### Tuning the minimum direct gap of Rb2Se (antifluorite) by pressure

The aim is to find the pressure that gives Rb2Se (antifluorite) a minimum direct gap of 2.77 eV, to within 0.03 eV. Runs with SCAN in VASP settle the question. Runs are available only at the following settings: 0, 1, 2 and 4 GPa.

The first calculation is done at 0 GPa and comes out at 2.47 eV. A first run at the edge of the range gave too low a value. There is nothing further out to try, so the search moves inward to 1 GPa, which yields 2.64 eV. The last two runs, joined by a straight line, give an estimate of about 1.8 GPa. The next run therefore goes to 2 GPa, the nearest available setting, giving 2.79 eV. This is close enough to 2.77 eV, so no further runs are needed.